# Finding the biaxial strain in the (0001) plane that gives WS2 (R3m) the density we want

The question here is at which biaxial strain in the (0001) plane the density of WS2 (R3m) reaches 8.84 g/cm³, within 0.03 g/cm³. We'll answer it with PET-OMAD-S+D3(BJ) calculations in UPET 0.3.1. The runs are limited to -3.6, -2.4, -1.2 and 0 %, with nothing in between.

First try: 0 %, which gives 8.34 g/cm³. The value so far is too low, and we know that stretching a crystal usually lowers its density. That points us to -2.4 %, which gives 8.67 g/cm³. From a straight line through the last two runs, the target should be around -3.6 %. We run at -3.6 %, the nearest available setting, and get 8.84 g/cm³. So we're within the tolerance, and that ends the search.